Using PBE+D3(BJ) in VASP 6.6.1, we look for the biaxial strain in the (0001) plane at which MoS2 (R3m) reaches a minimum direct gap of 1.692 eV, allowing 0.020 eV either way. The available settings are -1.5, -0.75, 0, +0.75 and +1.5 %, and no others can be run.

The first run, at 0 %, gives 1.786 eV.

The value is too high, but one run does not show the direction. We try +0.75 % next and get 1.689 eV. With that, the result is inside the tolerance and no further runs are needed.